Calculations with DD-r2SCANH in VASP are used to find, among 9 crystals that contain cadmium, one with a band gap of 1.960 eV within 0.200 eV. Each calculation treats a single candidate. All calculations use structures relaxed beforehand with HSE06. For all candidates the mean atomic mass is available in advance. It is listed below.

| candidate | structure | mean atomic mass (u) |
|---|---|---|
| RbCdF3 | cubic perovskite | 50.97 |
| MgCd3Se4 | P-43m | 84.68 |
| MgCdSe2 | P-4m2 | 73.66 |
| KCdF3 | cubic perovskite | 41.70 |
| NaCdF3 | cubic perovskite | 38.48 |
| CdSe | wurtzite | 95.69 |
| CdS | P4_2/mnm | 72.23 |
| MgCd2HgSe4 | I-42m | 95.70 |
| Mg3CdSe4 | P-43m | 62.65 |

For crystals that contain cadmium, previous calculations indicate that the band gap is mostly smaller where the mean atomic mass is higher. The candidates are selected on this basis. The first calculation, for RbCdF3, yields a band gap of 8.043 eV. Since the value is too high, the search moves to a higher mean atomic mass and takes MgCd2HgSe4 (95.70 u), which yields 1.903 eV. The crystal thus meets the target of 1.960 eV, and no further candidate is examined.